To determine the strain along [0001] under uniaxial stress at which BaZrO2 (R3m) attains a density of 5.18 g/cm³, within 0.01 g/cm³, a series of PBE calculations was carried out in VASP 6.6.1. Only the settings -3, -2, -1 and 0 % can be examined, as the runs are restricted to these values.

The search begins at 0 %, where the value is 5.15 g/cm³. Because stretching a crystal usually lowers its density, a result that is too low points to the side of the range where -2 % lies, and the run at that setting gave 5.23 g/cm³. The straight line connecting the two latest results crosses the target at about -0.7 %, and the nearest available choice, -1 %, gives 5.19 g/cm³. This is close enough to the target of 5.18 g/cm³, and the search ended after three runs.

All runs mentioned in the preceding account are summarized below in their original order.

| strain (%) | density (g/cm³) |
|---|---|
| 0 | 5.15 |
| -2 | 5.23 |
| -1 | 5.19 |